## Search for a target formation energy among crystals of two elements

The question is which of 10 crystals of two elements has a formation energy of -0.72 eV/atom, within 0.10 eV/atom. The formation energy is calculated with SCAN+rVV10 in VASP 6.6.1, one candidate at a time. The mean nearest-neighbour distance of each candidate is known from earlier calculations and is listed in the following table.

| candidate | structure | mean nearest-neighbour distance (Å) |
|---|---|---|
| AsS | zinc blende | 2.540 |
| HfO2 | Pca2_1 | 2.040 |
| Ta2O5 | Cmmm | 1.926 |
| CoSn2 | I4/mcm | 2.699 |
| MnPt3 | Cu3Au type | 2.728 |
| Ta2S5 | Cmmm | 2.368 |
| HgS | wurtzite | 2.546 |
| Zn6Mo | Fm-3m | 2.675 |
| ZnS | P6_222 | 2.364 |
| Ta2Se5 | Cmmm | 2.488 |

For crystals of two elements, earlier calculations indicate that the formation energy is mostly higher where the mean nearest-neighbour distance is larger. The search made use of this.

The first candidate is Ta2O5, whose formation energy comes out as -3.10 eV/atom. Too low a value calls for a larger mean nearest-neighbour distance, so Ta2S5, with 2.368 Å, follows and gives -0.73 eV/atom. Its result meets the target of -0.72 eV/atom within the tolerance, which identifies it as the crystal sought.